Searching crystals that contain lanthanum for one with the wanted formation energy

Here is how I searched 9 crystals that contain lanthanum for a formation energy of -2.30 eV/atom, to within 0.07 eV/atom. Each candidate was calculated separately with r2SCAN in VASP 6.6.1. Here are the candidates with their mean atomic mass, which I had beforehand:

```
candidate,structure,mean atomic mass (u)
La2InRh2,P4/mbm,119.69
La2HfTe2N2,P-6m2,105.65
La2CdRh2,P4/mbm,119.21
La3ScAl4O12,Im-3m,38.08
La2TaN3O,Immm,73.83
La2YO2,I4/mmm,79.74
LaLuRu6Si4,P6/mmm,86.05
LaAlAg2O4,C2/m,55.70
LaCuO3,R-3c,50.09
```

The choice was guided by earlier results on crystals that contain lanthanum: those with a higher mean atomic mass mostly also have a higher formation energy. The first candidate was LaLuRu6Si4. Its formation energy is -0.66 eV/atom. The result exceeded the target, and a candidate with a lower mean atomic mass was chosen, La3ScAl4O12 at 38.08 u. This gave -3.55 eV/atom. Joining the last two results with a straight line, I expected the target at a mean atomic mass of roughly 58.83 u. So I took LaAlAg2O4 (55.70 u) and got -2.12 eV/atom. The last two points, on a straight line, suggest a mean atomic mass of about 53.48 u. Among those left, LaCuO3 is nearest with 50.09 u. It came out at -2.30 eV/atom. So this is the crystal I was looking for, and I stopped after four runs.